Which of the crystals of space group Amm2 that contain oxygen has the net spin moment per atom I am after

Target: a net spin moment per atom of 0.27 μB, within 0.03 μB, among 15 crystals of space group Amm2 that contain oxygen. Calculations are PBE+U in VASP, one candidate per run.

From earlier calculations I already have the volume per atom of each candidate:

```
candidate   volume per atom (Å³)
SrLa3Ni2O8                  13.5
V3CrO6F2                    11.0
CoRh3O6                     11.2
Ba6VMn3O14                  14.3
SrV6O16                     11.7
V8Co2O15F5                  10.9
ZnNi7O8                     11.1
BaLa3Ni2O8                  13.9
V5MnO9F3                    11.4
V5FeO9F3                    11.1
Ni6OF11                     11.5
Cr2O3F                      10.6
V8Mn2O15F5                  11.1
V4Mn2O9F3                   10.8
Sr6V3FeO14                  13.1
```

I go by a trend among crystals of space group Amm2 that contain oxygen: a larger volume per atom usually comes with a smaller net spin moment per atom. First run: V4Mn2O9F3, with a net spin moment per atom of 0.72 μB. To bring the value down I chose Sr6V3FeO14, whose volume per atom of 13.1 Å³ is larger. Its result is 0.29 μB. This is within tolerance, so the search ends here after two runs.